### Selecting from films that contain titanium by density of states near the Fermi level

Here the search runs over 11 films that contain titanium, seeking a density of states near the Fermi level of 0.454 states/eV per atom within 0.040 states/eV per atom. We compute one candidate at a time, with PBE in VASP.

The following table collects the mean nearest-neighbour distance of the candidates, as found in earlier calculations.

```json
[
  {"candidate": "TiC(110)", "crystal structure": "rock salt", "film": "15.3 Å", "mean nearest-neighbour distance (Å)": 2.126},
  {"candidate": "TiNiSi2(100)", "crystal structure": "–", "film": "8 Å, Ti at the surface", "mean nearest-neighbour distance (Å)": 2.403},
  {"candidate": "HfTiMo2Si4(100)", "crystal structure": "–", "film": "8 Å, Hf at the surface", "mean nearest-neighbour distance (Å)": 2.462},
  {"candidate": "ZrTiSi2(010)", "crystal structure": "Pmc2_1", "film": "5.2 Å", "mean nearest-neighbour distance (Å)": 2.525},
  {"candidate": "Zr2TiN3(110)", "crystal structure": "I4/mmm", "film": "9.0 Å", "mean nearest-neighbour distance (Å)": 2.140},
  {"candidate": "Hf2TiNbSi4(100)", "crystal structure": "–", "film": "7 Å, Nb at the surface", "mean nearest-neighbour distance (Å)": 2.501},
  {"candidate": "TiAl3Ni2(10-10)", "crystal structure": "P-3m1", "film": "7.2 Å", "mean nearest-neighbour distance (Å)": 2.457},
  {"candidate": "Ti2Zn(110)", "crystal structure": "I4/mmm", "film": "6.4 Å", "mean nearest-neighbour distance (Å)": 2.699},
  {"candidate": "TiNi(100)", "crystal structure": "–", "film": "8 Å, Ti at the surface", "mean nearest-neighbour distance (Å)": 2.482},
  {"candidate": "HfTi2CN2(110)", "crystal structure": "I4/mmm", "film": "6.6 Å", "mean nearest-neighbour distance (Å)": 2.104},
  {"candidate": "Ti2CN(110)", "crystal structure": "P4/mmm", "film": "6.4 Å", "mean nearest-neighbour distance (Å)": 2.094}
]
```

The choice is guided by what earlier results show for films that contain titanium, namely that a larger mean nearest-neighbour distance mostly comes with a higher density of states near the Fermi level.

We start with Ti2Zn(110), whose density of states near the Fermi level comes out as 1.616 states/eV per atom. Too high. The next candidate, TiC(110), has a smaller mean nearest-neighbour distance (2.126 Å) and gives 0.322 states/eV per atom. From a straight line through the last two results, the target should lie at a mean nearest-neighbour distance of about 2.184 Å. Among the remaining crystals, Zr2TiN3(110) is closest with 2.140 Å. Its result is 0.464 states/eV per atom. This result is within the tolerance of the target value, so the search stops, having needed three runs.